The search covers 10 crystals of four elements and looks for a maximum zone-centre phonon frequency without LO shift of 215 cm⁻¹, allowing 30 cm⁻¹. Candidates are calculated singly with MACE-MPA-0+D3(BJ), using MACE. Each candidate's bulk modulus has been calculated before, and the table below summarizes these results.

| candidate | structure | bulk modulus (GPa) |
|---|---|---|
| Zn4CdTeSe4 | Imm2 | 56.6 |
| BaYbPI | R3m | 39.4 |
| Li2HfTeO6 | R3 | 127.8 |
| La2TiBiO6 | R3 | 88.5 |
| Al2SiGeO7 | Cm | 168.5 |
| Mg2SiSnO6 | R3 | 166.2 |
| MgScGaO4 | R3m | 161.0 |
| MgZnIn4O8 | F-43m | 136.9 |
| Li2TaPO6 | R-3 | 179.7 |
| La2TiPbO6 | R-3 | 107.5 |

Since, among crystals of four elements, the maximum zone-centre phonon frequency without LO shift has mostly been higher where the bulk modulus is higher, the workflow takes this into account when choosing the next candidate.

Starting the search, MgZnIn4O8 is calculated first and gives 579 cm⁻¹. This is too high, so the next candidate should have a lower bulk modulus. The choice is La2TiBiO6, whose bulk modulus is 88.5 GPa, and it gives 633 cm⁻¹. Against the rule of thumb, the result for La2TiBiO6 lies further from the target than before, so the bulk modulus does not account for everything. The search proceeds. Since the result lies above the target, a crystal with a lower bulk modulus is taken next: BaYbPI, at 39.4 GPa, which gives 232 cm⁻¹. Since the result lies within the tolerance around the target of 215 cm⁻¹, this crystal is the one sought, and the search is complete.